The task: find the biaxial strain in the (11-20) plane that gives Al2AsP (R3m) a density of 2.938 g/cm³, within 0.007 g/cm³. We use PBE in CP2K 2026.2. Only the settings 0, +0.75, +1.5 and +2.25 % are available for a run, and the search stays within them.

The first run, at +1.5 %, gives 2.924 g/cm³.

The current result is too low. Since stretching a crystal usually lowers its density, the next run moves to 0 %, which gives 2.989 g/cm³.

The target lies between the results at 0 % and +1.5 %, so the next run is at +0.75 %, between them. It gives 2.957 g/cm³.

Between +0.75 % and +1.5 %, which sit next to each other among the settings, the result crosses 2.938 g/cm³. Neither value lies within the tolerance, so the search ends without a match. +1.5 % gives the nearest result, 2.924 g/cm³. Interpolating linearly, the target falls at about +1.18 %.